# Search for a target elastic constant C33 among crystals of three elements

A crystal with an elastic constant C33 of 375.7 GPa within 20.0 GPa is sought among 12 crystals of three elements. The calculations, performed one candidate at a time, employ PBE in the unnamed code. Earlier calculations provide the mean nearest-neighbour distance for every candidate, as summarised in the following table.

```
candidate          mean nearest-neighbour distance (Å)
Pb2SeS (R-3m)                                   3.0374
TiNbO4 (P-42_1m)                                2.0026
Ga2CO (P3m1)                                    1.9896
K3SI (R3)                                       3.1795
TiMoN2 (P6_3/mmc)                               2.1544
CuInS2 (P6_3/mmc)                               2.2655
B4P3N (R3m)                                     1.8230
Sc4GaN5 (R-3m)                                  2.2262
Cd6TeSe5 (P3m1)                                 2.6977
MgZnSe2 (P4/mmm)                                2.7204
CaBe3O4 (I-42m)                                 1.7502
ZrAs2S6 (P4_2/m)                                2.2197
```

For crystals of three elements, prior data suggest that the mean nearest-neighbour distance and the elastic constant C33 move in opposite directions: a larger mean nearest-neighbour distance mostly coincides with a lower elastic constant C33. This relation is used to guide the search. Calculation of the elastic constant C33 of Cd6TeSe5, the first candidate, gives 70.2 GPa. The value lies below the target. The next candidate, TiNbO4, has a smaller mean nearest-neighbour distance of 2.0026 Å and gives 374.8 GPa. With this result, the desired crystal has been found after two runs in total.